We wanted to find the pressure at which the change in volume per atom of H5C5N3O (P-1) came to −9.045 %, within 0.600 %, and answered this with rVV10 calculations in the unnamed code. Calculations were limited to the settings 2, 4, 6 and 8 GPa.

At 8 GPa, the first calculation gave −20.320 %. With the first run at the end of the available range and its result too low, every remaining candidate lay on one side. We took 6 GPa next and obtained −17.476 %. The direction was right, though the step was too small. A run at 4 GPa, further along, gave −13.854 %. A straight line through the last two runs reached the target at about 1.3 GPa. The nearest available setting was 2 GPa, which gave −8.796 %. This fell within the tolerance, so the search was complete after four runs.

Each of the runs above appears in the table below, listed in the order of calculation.

\begin{tabular}{lr}
\hline
pressure (GPa) & change in volume (\%) \\
\hline
8 & -20.320 \\
6 & -17.476 \\
4 & -13.854 \\
2 & -8.796 \\
\hline
\end{tabular}